We ask at which biaxial strain in the (0001) plane the density of CdHgTeSe (R3m) reaches 6.32 g/cm³, within 0.01 g/cm³, and answer with PBE calculations in VASP. We restrict the search to 0, +1, +2 and +3 %, since these are the only settings at which a run is possible.

We start with 0 % and obtain 6.47 g/cm³. The last value is too high, and stretching a crystal usually lowers its density. So we step to +1 %, where the calculation returns 6.39 g/cm³. A straight line through the last two runs reaches the target at about +1.9 %. The nearest available setting is +2 %, which gives 6.32 g/cm³. The result matches 6.32 g/cm³ within the tolerance, which ends the search.